### Searching crystals that contain oxygen for a wanted elastic constant C11

I am looking for a crystal among 10 crystals that contain oxygen whose elastic constant C11 is 190 GPa, within 7 GPa. Each candidate is calculated in turn with PBEsol in VASP. The following table shows the formation energy of the candidates, as obtained in earlier calculations.

```
candidate             formation energy (eV/atom)
Ba2MgSO6 (Fm-3m)                           −2.22
Zn3CdO4 (P-43m)                            −1.34
Ba2NiMoO6 (Fm-3m)                          −2.29
Ta2Cd2O7 (Fd-3m)                           −2.31
YBiO3 (P-3m1)                              −2.42
CaZnO2 (I4_1/amd)                          −2.20
K3Mo2IO7 (P6_3/mmc)                        −2.05
K3NaS2O8 (P-3m1)                           −1.97
Rb4KNaAu2O2 (P4/mmm)                       −0.67
BaSr2CaSb2O (I4mm)                         −1.61
```

For crystals that contain oxygen, earlier results suggest that a higher formation energy mostly goes with a lower elastic constant C11, and the choice of candidates follows this.

The calculation for BaSr2CaSb2O, the first candidate, gives 83 GPa. The result is below the target. I turn to a crystal with a lower formation energy, Ba2NiMoO6 (−2.29 eV/atom), which gives 228 GPa. A straight line through the last two results puts the target at a formation energy of about −2.11 eV/atom. Of those left, K3Mo2IO7 comes nearest (−2.05 eV/atom). It gives 32 GPa. The last two results, on a straight line, call for a formation energy near −2.24 eV/atom. Ba2MgSO6 comes closest with −2.22 eV/atom and gives 194 GPa. With this, the crystal that meets the target of 190 GPa is found, and the search ends.